At which biaxial strain in the (001) plane does the volume per atom of CsTlCl3 (Fm-3m) come to 33.97 Å³, within 0.10 Å³? Calculations with r2SCAN in VASP 6.6.1 answer this. The set of permitted settings is -3, -2, -1 and 0 %. Runs outside this set are not possible.

A first calculation at 0 % returns 34.75 Å³. Status: too high. Because stretching a crystal usually gives it more volume, the search moves to -1 %, which yields 34.21 Å³.

Continuing in the same direction, the run at -2 % gives 33.70 Å³. The results for the adjacent settings -2 % and -1 % enclose 33.97 Å³, yet each lies outside the tolerance. The closest result belongs to -1 % and amounts to 34.21 Å³. Joining the two results by a straight line gives an estimate of about -1.5 % for the target.